**Finding the biaxial strain in the (100) plane that gives WMoSeS3 (Cm) a chosen band gap**

The aim is to find the biaxial strain in the (100) plane at which WMoSeS3 (Cm) has a band gap of 0.92 eV, within 0.01 eV. The runs use PBE in CP2K. All structures were first relaxed with r2SCAN+D3(BJ). The values were then calculated on these structures. Runs can be made at -0.75, 0, +0.75 and +1.5 % only.

The search starts at 0 %. This gives 0.86 eV. The result is too low. A second run at +0.75 % shows the direction. It gives 0.79 eV.

A straight line through the last two runs reaches the target at about -0.64 %. The nearest available setting is -0.75 %. It gives 0.92 eV. This is close enough to the target. The search took three runs in all.